Among 11 crystals that contain bismuth, the one with an elastic constant C12 of 100.46 GPa, within 3.00 GPa, is sought. The elastic constant C12 is calculated with PBEsol in CP2K 2026.2 for one candidate at a time. The following table lists the formation energy of every candidate, as known from earlier calculations.

| candidate | structure | formation energy (eV/atom) |
|---|---|---|
| Cs5Sr2Bi3 | I4/mmm | -0.51 |
| Al2BiP | R3m | -0.11 |
| VFeBi | half-Heusler | 0.29 |
| K5Sr2Bi3 | I4/mmm | -0.52 |
| CsMo2BiO8 | P-3m1 | -1.90 |
| NbFeBi | half-Heusler | 0.12 |
| InBiN2 | P4/mmm | 0.54 |
| CdGeBiN | P3m1 | 0.37 |
| HfAlTlBi2 | P-4m2 | 0.15 |
| Ca6SiBiN2 | Fm-3m | -0.89 |
| NbSiBi | P4/nmm | -0.24 |

For crystals that contain bismuth, it is known from earlier results that a higher formation energy is mostly accompanied by a higher elastic constant C12. This trend is used to select the next candidate.

The calculation of VFeBi is carried out first and gives 94.69 GPa.

This result is below the target, so a crystal with a higher formation energy is taken next: CdGeBiN, whose formation energy is 0.37 eV/atom. It gives 37.07 GPa.

The result for CdGeBiN moved away from the target, contrary to the rule of thumb, which shows that the formation energy is not the only factor. The search is continued. A higher formation energy is sought in the next candidate because the last result lies below the target. This leads to InBiN2, with 0.54 eV/atom, which gives 100.86 GPa.

This is within the tolerance around the target of 100.46 GPa, so this crystal is the one sought. The search is ended after three runs.